The task is to pick, from 12 crystals of space group P4/mmm, a crystal whose maximum zone-centre phonon frequency without LO shift is 592.6 cm⁻¹, give or take 20.0 cm⁻¹. Each candidate is calculated in turn with MACE-MPA-0, using MACE. Before we begin, it helps to look at the mean nearest-neighbour distance of each candidate. The values come from earlier calculations and are shown below.

| candidate | mean nearest-neighbour distance (Å) |
|---|---|
| TaIr2W | 2.7633 |
| Ba2CdHgO4 | 2.2633 |
| Ti2CoCu | 2.6047 |
| BaSr2Ta3O9 | 2.1988 |
| Li5ZrAs2N | 2.2732 |
| CoNi6Cu | 2.4839 |
| ZrHfSiC | 2.5298 |
| PbSnS2 | 2.9672 |
| ScInN2 | 2.3031 |
| TaAlW4Mo2 | 2.7487 |
| LaLu2YO6 | 2.2704 |
| Y2MgGeO6 | 2.0113 |

Among crystals of space group P4/mmm, a larger mean nearest-neighbour distance mostly goes together with a lower maximum zone-centre phonon frequency without LO shift, as earlier results show. This gives us a useful hint for choosing the next candidate. Our first choice is PbSnS2, and the calculation gives 125.8 cm⁻¹. Since the value is too low, a crystal with a smaller mean nearest-neighbour distance is chosen next. This is ScInN2, with 2.3031 Å, and it gives 466.6 cm⁻¹. The last two results define a straight line, and that line meets the target at a mean nearest-neighbour distance of about 2.0576 Å. Of the remaining candidates, Y2MgGeO6, with 2.0113 Å, is the best match. It gives 805.1 cm⁻¹. From a straight line through the two most recent results, we aim for a mean nearest-neighbour distance of about 2.1945 Å. The nearest candidate left is BaSr2Ta3O9, at 2.1988 Å, and the calculation gives 572.9 cm⁻¹. This matches the target of 592.6 cm⁻¹, so this crystal is the one we were looking for. The search took four runs.